The task: find, among 11 crystals that contain bromine, a crystal whose mean nearest-neighbour distance is 2.8380 Å within 0.0400 Å. We run PBE in Quantum ESPRESSO 7.5, one candidate at a time. This table gives the known mean atomic mass for every candidate.

| candidate | structure | mean atomic mass (u) |
|---|---|---|
| ScV2BrN2 | P-6m2 | 42.46 |
| Ca2BrN | R-3m | 43.52 |
| CsSnBrCl2 | P4/mmm | 80.48 |
| CsPbBr3 | Pnma | 115.96 |
| Cs6Br4O | R-3c | 103.01 |
| BaNa4S2Br2 | P4/mmm | 50.36 |
| Cs2BrCl | P4mm | 95.29 |
| Ag3I2Br | P-6m2 | 109.55 |
| Ag2BrCl | P4/mmm | 82.77 |
| LiNiBrO6 | P312 | 26.84 |
| Na2BrF | P4/mmm | 36.22 |

Earlier results for crystals that contain bromine show that those with a higher mean atomic mass mostly have a larger mean nearest-neighbour distance. We use this to choose the next candidate. The first candidate is Cs2BrCl, and its mean nearest-neighbour distance comes out as 3.7045 Å. Too high, which points to a lower mean atomic mass. ScV2BrN2, at 42.46 u, gives 2.1127 Å. That is too low, so the next pick has a higher mean atomic mass: Ag2BrCl, at 82.77 u. It gives 2.8522 Å. That is close enough to 2.8380 Å. This crystal is the answer, and the search took three runs.